At which biaxial strain in the (001) plane does the volume per atom of Y2Se3 (Pnma) equal 24.49 Å³, within 0.04 Å³? The question is answered by rev-vdW-DF2 calculations in Quantum ESPRESSO. The admissible settings for a run are limited to -1, 0, +1 and +2 %.

The first run, at 0 %, gives 24.24 Å³. At this stage the result was too low. It is known that stretching a crystal usually gives it more volume. Accordingly, the search moved to +2 %, where the calculated value was 24.72 Å³. The straight line through the two most recent points crosses the target at about +1.0 %. A run at +1 %, the nearest available setting, gives 24.48 Å³. This satisfies the tolerance. In total the search comprised three runs.